For ZrHfGe2O8 (I-4m2), we look for the biaxial strain in the (001) plane that gives a mean nearest-neighbour distance of 1.796 Å, to within 0.002 Å. Each run is a SevenNet-l3i5 calculation in SevenNet. We can carry out runs at -4.5, -3, -1.5 and 0 % and at no other settings.

The search opens with a run at 0 %, which gives 1.827 Å.

So far the value is too high. Physics gives a clear hint here: stretching a crystal usually moves its atoms apart. Following that hint, we move to −3 % and obtain 1.807 Å.

The last two points, joined by a straight line, reach the target at about −4.6 %. At −4.5 %, the nearest setting, the result is 1.797 Å.

This is within the tolerance, and the search ends here after three runs.